This section determines the pressure that brings the density of HfSn3F10 (Pmmm) to 6.36 g/cm³, to within 0.04 g/cm³, using PBE as implemented in VASP. Calculations are available only at the settings 0, 3, 6, 9 and 12 GPa.

The first run, at 0 GPa, gives 6.13 g/cm³. It is established that pressure raises the density. Since the value so far is too low, the search moved to 6 GPa, where the calculation gave 6.56 g/cm³.

From the last two runs, a linear estimate puts the target at roughly 3.2 GPa. At 3 GPa, the nearest setting available, the result is 6.36 g/cm³. This is close enough to the target of 6.36 g/cm³, and the search stops.